### Finding the biaxial strain in the (100) plane that gives Na4BrCl3 (I4/mmm) a chosen minimum direct gap

For Na4BrCl3 (I4/mmm), which biaxial strain in the (100) plane gives a minimum direct gap of 5.873 eV, within 0.007 eV? We answer this with calculations in GPAW, using HSE06@PBE. Before these calculations, the structures were relaxed with PBE. Only the settings -0.75, 0, +0.75 and +1.5 % are available for calculation.

The first run, at 0 %, gives 5.914 eV. That is too high, and one run does not show which way to go, so a second run is made at -0.75 %. It gives 5.960 eV. A linear estimate from the last two runs puts the target at roughly +0.67 %. We therefore run at +0.75 %, the closest available setting, and obtain 5.868 eV. This is within the tolerance of the target, and the search is complete.